## Search among crystals of space group Fm-3m for a crystal with a specified maximum zone-centre phonon frequency without LO shift

Among 13 crystals of space group Fm-3m, the aim was to find one with a maximum zone-centre phonon frequency without LO shift of 281.0 cm⁻¹ within 30.0 cm⁻¹. The maximum zone-centre phonon frequency without LO shift was calculated for one candidate at a time with PBEsol in VASP. Values of the volume per atom from earlier calculations are given for all candidates in the table that follows.

| candidate | volume per atom (Å³) |
|---|---|
| Cs2ScAgF6 | 17.730 |
| Rb2PbCl6 | 29.427 |
| KBa2BrO6 | 14.802 |
| CaMoPb2O6 | 14.024 |
| Rb2PdF6 | 17.253 |
| Ca6TiO8 | 13.753 |
| YCd3 | 21.941 |
| Cs2LiSbI6 | 40.984 |
| ScPb2SbO6 | 13.165 |
| TiSnPb2O6 | 12.784 |
| TaNb3 | 17.538 |
| Rb2NbSbO6 | 13.014 |
| LuAl2BiO6 | 10.125 |

For crystals of space group Fm-3m, previous results indicated that a larger volume per atom was mostly accompanied by a lower maximum zone-centre phonon frequency without LO shift. This trend was used to choose the next candidate.

The first candidate was KBa2BrO6, for which the maximum zone-centre phonon frequency without LO shift came out as 681.9 cm⁻¹. The result was too high, so a crystal with a larger volume per atom was chosen next: Rb2PbCl6, with a volume per atom of 29.427 Å³. It gave 271.5 cm⁻¹. This value agreed with the target of 281.0 cm⁻¹ within the tolerance, and the crystal was taken as the one sought.